We sought the pressure at which the mean nearest-neighbour distance of LaScAl2O6 (Imm2) reaches 1.9506 Å to within 0.0007 Å, using PBEsol calculations in Quantum ESPRESSO. Runs are available at 0, 1.5, 3 and 4.5 GPa and at no other settings.

The search started at 4.5 GPa, where the value obtained was 1.9415 Å. The current result was too low, and given that pressure usually brings the atoms closer together, the appropriate next setting was 3 GPa. This run returned 1.9460 Å. A straight line through the last two points reaches the target at about 1.5 GPa. The nearest available setting is 1.5 GPa, which gave 1.9507 Å. The result is within the tolerance, and no further runs were needed. In total the search took three runs.